This section asks one question. What biaxial strain in the (11-20) plane gives InTlS2 (P6_3/mmc) a density of 6.77 g/cm³, within 0.01 g/cm³? Runs with PBEsol in GPAW settle it. The calculations can be done at -1, 0, +1 and +2 % only.

The search begins at 0 %, with a result of 6.86 g/cm³. The current result is too high. Because stretching a crystal usually lowers its density, the search turned to +2 %, which gave 6.70 g/cm³.

The last two runs suggest, on a straight line, about +1.1 %. So the next run is at +1 %, the nearest setting. It gives 6.78 g/cm³. This meets the target of 6.77 g/cm³ within the tolerance. The search ends after three runs.